# Screening of crystals that contain silicon for a given transverse speed of sound

The question is which of 11 crystals that contain silicon has a transverse speed of sound of 1.967 km/s, within 0.100 km/s. The transverse speed of sound is calculated for one candidate at a time with SevenNet-l3i5 in SevenNet.

The following table lists the candidates with their previously known mean atomic mass.

| candidate | structure | mean atomic mass (u) |
|---|---|---|
| Mg2TiSiO6 | Cm | 22 |
| Hf2SiSnO8 | Immm | 53 |
| Mg6Si2B | P-62m | 24 |
| Si3SnO8 | P2 | 28 |
| Mg2SiGeO6 | Cm | 25 |
| SiGe2Sn3 | P3m1 | 88 |
| SiC | zinc blende | 20 |
| Pt2SiGe3 | Pn-3m | 106 |
| NiIr3Si3Ge | Pm | 99 |
| SiGe3 | P-4m2 | 61 |
| TiSiC2 | P6_3mc | 25 |

For crystals that contain silicon, the transverse speed of sound is mostly lower where the mean atomic mass is higher, according to earlier results. This relation informs the selection.

1. The first crystal taken up is SiC, and its transverse speed of sound is found to be 6.277 km/s.
2. The result lies above the target. Moving to a higher mean atomic mass, the next candidate is NiIr3Si3Ge (99 u), which gives 1.924 km/s.

This crystal is therefore the one sought, and the search ends here.